This search went through 11 crystals that contain nitrogen to find one with a density of 12.3 g/cm³, within 0.3 g/cm³, with the density obtained for each candidate in turn from PET-OMAD-S calculations in UPET. Before the search, the mean atomic mass of every candidate was already known. The values are listed here.

| candidate | mean atomic mass (u) |
|---|---|
| Si2GeN4 (P2_1/m) | 26.4 |
| ZrW3N4 (Pm-3m) | 87.3 |
| ZrHf3N4 (Cmmm) | 85.3 |
| B8P7N (P3m1) | 19.8 |
| Ga4P3N (P-43m) | 48.2 |
| Ta2ZnCd3N6 (C2/m) | 70.7 |
| Zr4HfCN4 (R-3m) | 61.1 |
| Sc3HfN4 (Pm-3m) | 46.2 |
| AlGa2In2N5 (Imm2) | 46.6 |
| Sc2GaN3 (I4/mmm) | 33.6 |
| Pt2BrN (P-4m2) | 121.0 |

For crystals that contain nitrogen, earlier results had shown that the mean atomic mass and the density mostly rose together, with a higher mean atomic mass giving a higher density. We relied on this when choosing.

Si2GeN4 was taken first, and its density came out at 4.0 g/cm³. Because the last result was too low, ZrW3N4, with a higher mean atomic mass of 87.3 u, was calculated next and gave 14.0 g/cm³. A straight line through the last two results put the target at a mean atomic mass of about 76.9 u. Of the candidates left, Ta2ZnCd3N6 came nearest, at 70.7 u, and it gave 9.8 g/cm³. A linear estimate based on the last two results gave a mean atomic mass of about 80.6 u. ZrHf3N4, with 85.3 u, came nearest of the candidates left and gave 12.4 g/cm³. With this result close enough to 12.3 g/cm³, the search among the crystals was complete.